**The substitution energy of tin-doped crystals: a screening study**

MACE-MPA-0 calculations in MACE 0.3.16, done one candidate at a time, are used to find which of 11 tin-doped crystals has a substitution energy within 0.050 eV of 0.449 eV. For each candidate, the change in volume per atom is available from earlier calculations:

```
candidate    crystal structure                      defect  change in volume (%)
LiFeAs                  P4/nmm  Sn-doped, cell of 24 atoms                 2.830
Al6SbAs4P                   Cm  Sn-doped, cell of 24 atoms                 1.230
MnAl2Si               P6_3/mmc  Sn-doped, cell of 32 atoms                 1.661
GaIn3O6                     R3  Sn-doped, cell of 40 atoms                 0.104
Al2Ru                   P4/mmm  Sn-doped, cell of 24 atoms                 1.756
AlGaAsP                    R3m  Sn-doped, cell of 28 atoms                 1.164
NiSi                      Pnma  Sn-doped, cell of 32 atoms                 2.623
AlGa2In3Sb6               P3m1  Sn-doped, cell of 36 atoms                 0.283
RbGa3                    I-4m2  Sn-doped, cell of 24 atoms                 2.967
RuBiO3                     R3c  Sn-doped, cell of 30 atoms                -1.092
Al3Ga3Sb5P                P3m1  Sn-doped, cell of 36 atoms                 1.031
```

Among tin-doped crystals, a larger change in volume per atom has mostly gone with a higher substitution energy in earlier results. This guides which candidate to try next.

1. The search begins with Sn-doped GaIn3O6, for which the substitution energy is 0.160 eV.
2. This is too low, so we move to a crystal with a larger change in volume per atom: Sn-doped Al3Ga3Sb5P, with 1.031 %. It gives 0.661 eV.
3. We next take Sn-doped AlGa2In3Sb6, whose change in volume per atom of 0.283 % is closest to the linear estimate of 0.639 % from the last two results. It gives 0.475 eV.

This crystal therefore meets the target of 0.449 eV, and the search is complete.